There are 9 crystals of the Cu3Au type to choose from. We want one whose maximum atomic spin moment is 0.708 μB, to within 0.100 μB. The maximum atomic spin moment is calculated for each candidate in turn, with GPAW at the WC level.

The table below shows the density of states near the Fermi level for each candidate. These values come from earlier calculations.

| candidate | DOS within 0.2 eV of the Fermi level (states/eV per atom) |
|---|---|
| Fe3Ge | 0.747 |
| Mn3Ge | 1.133 |
| MnPt3 | 0.828 |
| Fe3Ni | 1.408 |
| MnAg3 | 0.623 |
| MnCu3 | 0.726 |
| MnNi3 | 1.139 |
| Ni3Au | 1.671 |
| MnAu3 | 0.561 |

We pick candidates using earlier results for crystals of the Cu3Au type. In that group, a higher density of states near the Fermi level mostly means a smaller maximum atomic spin moment.

For MnAg3, the first candidate, we get 3.935 μB.

This is too high. So we pick a crystal with a higher density of states near the Fermi level: Ni3Au, at 1.671 states/eV per atom. It gives 0.557 μB.

This is too low. So we pick a crystal with a lower density of states near the Fermi level: Fe3Ni, at 1.408 states/eV per atom. It gives 1.818 μB.

The density of states near the Fermi level range left open by the search is 1.408 states/eV per atom to 1.671 states/eV per atom. This range follows from the results so far and the rule used to pick candidates. There are no untried candidates inside it. The search therefore ends here, after three runs. Of the crystals tried, Ni3Au came closest with 0.557 μB.